Searching films that contain hafnium for a specified ionisation energy

The task is to find which of 14 films that contain hafnium has an ionisation energy of 7.7 eV, within 0.1 eV. The ionisation energy is calculated for one candidate at a time with PBEsol in Quantum ESPRESSO 7.5.

The candidates and their band gap, known from earlier calculations, are as follows.

```json
[
  {"candidate": "Sr2HfTiO6(100)", "crystal structure": "I4/m", "film": "11.2 Å", "band gap (eV)": 3.07},
  {"candidate": "Hf2NiPtSn2(11-20)", "crystal structure": "R3m", "film": "4.4 Å", "band gap (eV)": 0.29},
  {"candidate": "BaHfS3(11-20)", "crystal structure": "P3m1", "film": "8.9 Å", "band gap (eV)": 1.78},
  {"candidate": "MgHfTiO5(001)", "crystal structure": "C2/m", "film": "10.1 Å", "band gap (eV)": 1.86},
  {"candidate": "HfSiO4(110)", "crystal structure": "F-43m", "film": "11.7 Å", "band gap (eV)": 0.94},
  {"candidate": "ZrHfO4(110)", "crystal structure": "I4_1/a", "film": "3.6 Å", "band gap (eV)": 3.69},
  {"candidate": "HfSnO4(010)", "crystal structure": "Cmmm", "film": "10.2 Å", "band gap (eV)": 1.36},
  {"candidate": "HfSnS4(010)", "crystal structure": "Pc", "film": "6.3 Å", "band gap (eV)": 0.81},
  {"candidate": "BaHfAg2O4(010)", "crystal structure": "C2/m", "film": "6.8 Å", "band gap (eV)": 2.17},
  {"candidate": "HfNbO4(100)", "crystal structure": "P-42_1m", "film": "9.6 Å", "band gap (eV)": 0.41},
  {"candidate": "HfO2(100)", "crystal structure": "rutile", "film": "12.0 Å", "band gap (eV)": 4.08},
  {"candidate": "MgHf2O5(010)", "crystal structure": "Cmcm", "film": "10.3 Å", "band gap (eV)": 3.46},
  {"candidate": "BaHfN2(11-20)", "crystal structure": "R3m", "film": "9.1 Å", "band gap (eV)": 0.43},
  {"candidate": "Hf2N2O(100)", "crystal structure": "C2/m", "film": "11.1 Å", "band gap (eV)": 1.81}
]
```

The selection relies on a trend seen in earlier results for films that contain hafnium: a larger band gap mostly accompanies a higher ionisation energy.

The first calculation, for BaHfS3(11-20), gives 4.3 eV.

This is below the target, so a crystal with a larger band gap is taken next: HfO2(100), with a band gap of 4.08 eV. It gives 7.7 eV.

With this result the target of 7.7 eV is met within the tolerance, and the search among the crystals ends here.